Which of 11 crystals that contain mercury has a longitudinal speed of sound of 3.8 km/s, within 0.1 km/s? The longitudinal speed of sound is calculated with SevenNet-l3i5 in SevenNet, one candidate at a time.

Previous calculations provide the volume per atom for each candidate, shown in the table.

| candidate | volume per atom (Å³) |
|---|---|
| Zn4HgTeSe4 (Imm2) | 26.1 |
| ZnCd2Hg3Te3Se3 (Cm) | 32.3 |
| Ta2Nb4HgSn (Pm) | 18.9 |
| MgHg4Te4Se (I-4) | 35.3 |
| MgZnCd2Hg2O6 (Cm) | 15.9 |
| BaSrHgP2 (Cmc2_1) | 29.1 |
| ZnCd4HgTe3Se3 (Cm) | 32.1 |
| Be2Hg2SeS3 (P3m1) | 21.1 |
| MgHgS2 (P-4m2) | 25.0 |
| Cu2HgSnTe4 (Aem2) | 31.1 |
| CdHg4S5 (Imm2) | 27.0 |

Among crystals that contain mercury, a larger volume per atom has mostly gone with a lower longitudinal speed of sound in earlier results, and the search uses this.

The calculation for ZnCd2Hg3Te3Se3, the first candidate, yields 2.9 km/s.

The result is below the target. We move to a smaller volume per atom and take Be2Hg2SeS3 (21.1 Å³), which gives 3.9 km/s.

This is the crystal that was looked for. Total: two runs.